Using GPAW with PBEsol, we search for the share of W replaced by Re at which the density of states near the Fermi level of W3MoTe8 (Pm) equals 0.405 states/eV per atom, allowing 0.004 states/eV per atom. We used structures previously relaxed at the PBE+D3(BJ) level. Runs can be performed at 0, 33.3, 66.7 and 100 %, but not at any intermediate setting.

Starting at 33.3 %, we obtain 0.397 states/eV per atom.
This is too low, and one run does not show which way to go, so we try 100 %, which gives 0.461 states/eV per atom.
The target lies between the results at 33.3 % and 100 %, so we try 66.7 % in between, which gives 0.407 states/eV per atom.
This is within the tolerance, so the search ends here after three runs.
Interpolated between the runs, 0.405 states/eV per atom is reached at roughly 60.0 %.